The candidates are 13 crystals that contain magnesium. The goal is an elastic constant C13 of 88.92 GPa, within 3.00 GPa. We calculate the elastic constant C13 of one candidate after another, with SevenNet-l3i5 in SevenNet 0.13.0. We already have the formation energy of each candidate from earlier calculations. They are listed below.

\begin{tabular}{lrr}
\hline
candidate & structure & formation energy (eV/atom) \\
\hline
MgGaN & P4/nmm & -0.43 \\
MgZn3Se4 & P3m1 & -0.84 \\
MgZnSe2 & R-3m & -0.80 \\
MgZn3SnO6 & R3m & -1.63 \\
Mg4Ga2O7 & P6\_3/mmc & -2.31 \\
MgGeN2 & P3m1 & -0.41 \\
MgPbSeS & P4/mmm & -0.77 \\
MgZn2Se3 & I-4m2 & -0.89 \\
MgScGaO4 & R3m & -2.68 \\
MgZnSe2 & P3m1 & -0.97 \\
MgSiN2 & P3m1 & -0.85 \\
Mg2ScGa3O8 & R-3m & -2.40 \\
Mg2SnPBr3 & P4/mmm & -0.91 \\
\hline
\end{tabular}

For crystals that contain magnesium, those with a higher formation energy mostly have a lower elastic constant C13. This guides the choice. Start with MgZn3Se4. The result is 33.88 GPa. This is too low, so we need a lower formation energy. Mg4Ga2O7 has -2.31 eV/atom. Its result is 83.22 GPa. A straight line through the last two results puts the target at a formation energy of about -2.48 eV/atom. Of those left, Mg2ScGa3O8 comes nearest, with -2.40 eV/atom. It gives 88.68 GPa. The result meets 88.92 GPa. This is the crystal we sought, found after three runs.